This entry searches for the pressure at which Ge7Sn (Cm) has a density of 5.36 g/cm³, within 0.01 g/cm³. All runs use PET-MAD-S 1.6 in UPET 0.3.1. Runs are available only at 0, 0.5, 1 and 2 GPa.

Starting at 0 GPa gives 5.31 g/cm³. So far the value is too low. The search moves to 1 GPa because pressure raises the density. Result: 5.40 g/cm³.

The last two runs, joined by a straight line, point to about 0.56 GPa. The closest available setting is 0.5 GPa, which gives 5.36 g/cm³. This meets the target of 5.36 g/cm³. No further runs.